The aim is to find which of 9 crystals of space group I-42m that contain sulfur has a band gap of 3.245 eV, within 0.200 eV. The band gap is calculated with TASK in GPAW, one candidate at a time. The atomic positions and cell shapes were optimized in advance with another method, r2SCAN.

The table lists each candidate together with its mean atomic mass, which is already known.

| candidate | mean atomic mass (u) |
|---|---|
| Cu2HgSnS4 | 71.83 |
| Mg2InAgS4 | 49.94 |
| MgAg2SnS4 | 60.87 |
| LiMg2InS4 | 37.33 |
| GaAgHg2S4 | 88.38 |
| Cu2HgGeS4 | 66.07 |
| CdCu2SiS4 | 49.48 |
| KMg2InS4 | 41.35 |
| TiCu2HgS4 | 62.97 |

In earlier results for crystals of space group I-42m that contain sulfur, those with a higher mean atomic mass mostly had a smaller band gap. The search relies on this trend when choosing candidates. The first candidate is MgAg2SnS4, whose band gap comes out as 1.668 eV. Because the last result is too low, the search moves to a crystal with a lower mean atomic mass, namely KMg2InS4 (41.35 u). The result is 4.487 eV. A straight line fitted to the previous two results reaches the target at a mean atomic mass of about 49.95 u. Of those not yet calculated, Mg2InAgS4 (49.94 u) comes nearest and yields 3.193 eV. Since this result is within the tolerance of the target value, the search among the candidates is complete.